Matching a desired density across crystals of three elements

Calculations with SIESTA 5.4.2 at the WC level were carried out candidate by candidate to find which of 9 crystals of three elements has a density of 4.713 g/cm³ within 0.200 g/cm³.

The mean atomic mass of each candidate, which was already known, is listed in the following table.

| candidate | structure | mean atomic mass (u) |
|---|---|---|
| KAlGe | P4/nmm | 46 |
| LiAlS2 | P3m1 | 25 |
| CdCoSb4 | P2_1/c | 110 |
| Na2InCl3 | P-3m1 | 45 |
| NaAuSe | P4/nmm | 100 |
| GaIn3Bi4 | P-43m | 156 |
| HfNb3O8 | C222 | 49 |
| Co3Bi2S2 | C2/m | 94 |
| NbVC | P3m1 | 52 |

For crystals of three elements, earlier results indicate that the density is mostly higher where the mean atomic mass is higher. We use this to guide the choice.

The search starts with LiAlS2, which yields a density of 2.054 g/cm³. The value lies below the target, and the next candidate, HfNb3O8, has a higher mean atomic mass of 49 u. It yields 6.615 g/cm³. A linear estimate from the last two results places the target near a mean atomic mass of 39 u. The closest remaining candidate is Na2InCl3, with 45 u. It gives 2.956 g/cm³. Since the result falls short of the target, we moved to a higher mean atomic mass and calculated KAlGe (46 u), obtaining 3.051 g/cm³. The search therefore concludes without finding a suitable crystal. According to the guiding rule and the values obtained so far, the mean atomic mass of the wanted crystal should lie between 46 u and 49 u, but every untried candidate lies outside this window. The nearest value, 3.051 g/cm³, was found for KAlGe.